Using VASP with PBEsol, we search for the share of P replaced by As that brings the mean nearest-neighbour distance of Ga2In4Sb3P3 (C2) to 2.54 Å within 0.01 Å. The accessible settings are restricted to 0, 33.3, 66.7 and 100 %.

At 0 %, the result is 2.51 Å. An end setting was tried first, and its result fell below the target. Settings on one side are left, so 33.3 % is run next, yielding 2.52 Å. From a straight line through the last two points, the target lies near 100 %. The run at 100 %, closest to it, yields 2.58 Å. A straight line through the last two runs reaches the target at about 56 %. The nearest available setting, 66.7 %, gives 2.54 Å. The result lies within tolerance, so the search stops after four runs.

The complete sequence of runs is given in the following table.

| share replaced (%) | mean nearest-neighbour distance (Å) |
|---|---|
| 0 | 2.51 |
| 33.3 | 2.52 |
| 100 | 2.58 |
| 66.7 | 2.54 |